# Finding a suitable net spin moment per atom among crystals that contain boron

The task was to find which of 11 crystals that contain boron had a net spin moment per atom of 0.636 μB, within 0.020 μB. The net spin moment per atom was calculated with PBEsol in VASP for one candidate at a time.

The following table gives the density of states near the Fermi level of the candidates, which had been calculated earlier.

```
candidate         DOS within 0.2 eV of the Fermi level (states/eV per atom)
MnWB8 (P2/m)                                                            0.2
MnWMoB2 (Cmmm)                                                          0.5
FeCo2NiB2 (Fmm2)                                                        1.0
FeNi3B4 (Cm)                                                            0.4
VFeB8 (P2/m)                                                            0.3
Mn3W3B4 (Amm2)                                                          0.6
CoNi2PtB2 (Fmm2)                                                        0.6
TaMn2B6 (P6/mmm)                                                        0.3
AlInFe4B4 (Cmmm)                                                        0.6
MnFe3B2 (Fmm2)                                                          1.0
Mn3B4 (Immm)                                                            0.6
```

The choice was guided by earlier results for crystals that contain boron, in which a higher density of states near the Fermi level was mostly found together with a larger net spin moment per atom.

I started with TaMn2B6, which gave 0.363 μB. Since the result was below the target, I moved to a higher density of states near the Fermi level and took MnWMoB2 (0.5 states/eV per atom). This gave 0.403 μB. The value was too low. The next candidate therefore had a higher density of states near the Fermi level: Mn3W3B4, with 0.6 states/eV per atom, which gave 0.477 μB. Because the result was too low, the search turned to a higher density of states near the Fermi level. FeCo2NiB2, with a density of states near the Fermi level of 1.0 states/eV per atom, gave 0.646 μB. The result was within the tolerance, so this crystal was the one looked for.